For AlN (zinc blende), the share of Al replaced by Sc is to be found at which the longitudinal speed of sound equals 7.94 km/s to within 0.07 km/s. The question is answered by calculations with optB86b-vdW, using VASP 6.6.1. No settings other than 0, 25, 50, 75 and 100 % were considered in the calculations.

A first run is made at 25 %. It gives 9.38 km/s. The result lies above the target. To find the direction, a second run is performed at 75 %, which yields 8.08 km/s.

Continuing in the same direction, a run at 100 % is made, as the last step fell short. It yields 7.75 km/s. The closest result, 8.08 km/s, was obtained with 75 %, but it lies outside the tolerance, as does the result for the other neighbouring setting. Of the two settings, 75 % and 100 %, neither reaches 7.94 km/s, which lies between their results. Linear interpolation gives about 86 %.